# Progress on finding the biaxial strain in the (010) plane that gives SnSiO4 (P2) the wanted effective hole mass

We have been determining, by calculation with r2SCAN in the unnamed plane-wave code, which biaxial strain in the (010) plane gives SnSiO4 (P2) an effective hole mass of 5.134 mₑ to within 0.030 mₑ. The geometries entering these calculations come from an earlier relaxation with PBEsol. The set of settings we were able to run comprises 0, +0.8, +1.6 and +2.4 % and nothing else.

At 0 %, the first calculation returned 5.633 mₑ.

Since the first result was too high and had come from a setting at the edge of the range, every remaining candidate lay on a single side of it. The search moved to +0.8 %, and this run gave 5.322 mₑ.

Following a straight line through the previous two results, we expected to meet the target at about +1.28 %. The closest available setting, +1.6 %, gave 5.131 mₑ.

The result matches the target of 5.134 mₑ within the tolerance, and with three runs made the search was finished.